Screening crystals of space group P2/m by maximum zone-centre phonon frequency without LO shift

Which of 11 crystals of space group P2/m has a maximum zone-centre phonon frequency without LO shift of 244.73 cm⁻¹, within 5.00 cm⁻¹? The maximum zone-centre phonon frequency without LO shift is calculated for one candidate at a time with PBE+D3(BJ) in GPAW. The bulk modulus of every candidate is known from earlier calculations and listed below.

```
candidate,bulk modulus (GPa)
HfPtSe4,39.4
ZrPtS4,42.3
HfSeS,37.7
PtSnS4,45.9
TiPtS4,46.5
ZnCdCl4,22.5
HfPtS4,41.9
GeSnSe2S2,38.7
ZrPtSe4,41.2
SnSeS,35.4
CdPbI4,15.4
```

In earlier results on crystals of space group P2/m, the maximum zone-centre phonon frequency without LO shift was mostly higher for those with a higher bulk modulus. This trend guides the choice.

1. The first candidate is PtSnS4, with a maximum zone-centre phonon frequency without LO shift of 332.12 cm⁻¹.
2. The value is too high. Moving to a lower bulk modulus, we take SnSeS, whose bulk modulus is 35.4 GPa, and obtain 304.34 cm⁻¹.
3. This is too high, so the next candidate has a lower bulk modulus: ZnCdCl4, at 22.5 GPa. It gives 244.81 cm⁻¹.

That matches the target of 244.73 cm⁻¹, and the search among the crystals stops here.